**Finding the strain along [0001] under uniaxial stress at which AlCuO2 (R-3m) reaches a given density**

Our task is to locate the strain along [0001] under uniaxial stress that brings the density of AlCuO2 (R-3m) to 5.33 g/cm³, within 0.01 g/cm³, by means of LDA calculations in SIESTA. Runs may be carried out at -2, -1, 0, +1 and +2 %, and at no other settings.

At +1 %, the initial run gives 5.28 g/cm³. We know from physics that stretching a crystal usually lowers its density. With the present value too low, the appropriate next setting is −1 %, and the calculation there gives 5.33 g/cm³. This value is close enough to 5.33 g/cm³, and the search is complete after two runs.